We have 10 crystals that contain strontium and want one whose maximum zone-centre phonon frequency without LO shift is 652 cm⁻¹, give or take 7 cm⁻¹. We calculate the maximum zone-centre phonon frequency without LO shift for one candidate after another with MACE-MPA-0 in MACE. We already know the mean atomic mass of every candidate, so we list it here:

```
candidate	structure	mean atomic mass (u)
BaSrZrPbO6	Pmmm	61.9
SrTiRuPbO6	P4mm	54.0
SrZrTiPbO6	Pmm2	53.0
BaSrZr2O6	I-42m	50.3
Sr3Hf2TaO9	P4/mmm	63.0
BaSrO2	P4/mmm	64.2
Sr2RuBiO6	P4/mmm	58.1
SrBi2O6	P-31m	66.8
SrTiAl2O6	P4/mmm	28.5
Sr3Sc2HfO9	P-3m1	45.0
```

Among crystals that contain strontium, a higher mean atomic mass mostly goes with a lower maximum zone-centre phonon frequency without LO shift, judging by earlier results. That guides our choice here.

The first candidate is BaSrO2, which gives 261 cm⁻¹. Since we're below the target, we try Sr3Sc2HfO9, with its lower mean atomic mass of 45.0 u. It gives 724 cm⁻¹. If we draw a straight line through the last two points, the target sits near a mean atomic mass of 48.0 u. The closest remaining candidate is BaSrZr2O6, at 50.3 u, and it gives 745 cm⁻¹. With BaSrZr2O6, we move further from the target instead of closer. So mean atomic mass doesn't decide everything, and we go on. Since we're above the target, we try Sr2RuBiO6, with its higher mean atomic mass of 58.1 u. It gives 609 cm⁻¹. Fitting a straight line to the last two results, we land at a mean atomic mass of roughly 55.6 u. Among those left, SrTiRuPbO6 is closest with 54.0 u, and it gives 647 cm⁻¹. So this is the crystal we are looking for, and we stop after five runs.